The goal is a crystal with a work function of 2.90 eV, within 0.07 eV. The candidates are 9 films that contain lanthanum. We compute them one after another with PBEsol in Quantum ESPRESSO 7.5.

For each candidate, the mean nearest-neighbour distance is known from previous calculations. These values are shown below.

```
candidate        crystal structure                     film  mean nearest-neighbour distance (Å)
LaC2(001)                   I4/mmm                   16.3 Å                                1.718
KLaNb2O6(100)                I-42m                    8.5 Å                                2.072
LaPd2Ge2(100)               I4/mmm                    8.7 Å                                2.599
LaAlGe(110)                      –   8 Å, Al at the surface                                2.688
LaPd2Sb2(100)               P4/nmm                    9.3 Å                                2.715
LaY(11-20)                 WC type                    9.0 Å                                3.502
BaSr2La3(11-20)                  –  12 Å, Ba at the surface                                3.588
LaSe(110)                rock salt                   12.8 Å                                2.959
La2AuPt(010)                  Amm2                    3.9 Å                                2.849
```

In earlier results for films that contain lanthanum, a larger mean nearest-neighbour distance usually accompanies a smaller work function. Candidates are chosen with this in mind.

LaPd2Ge2(100) is calculated first. The result is 4.02 eV.

The result is too high. We therefore pick a crystal with a larger mean nearest-neighbour distance: LaY(11-20), at 3.502 Å. It gives 2.94 eV.

It matches 2.90 eV within the tolerance. The search ends after two runs.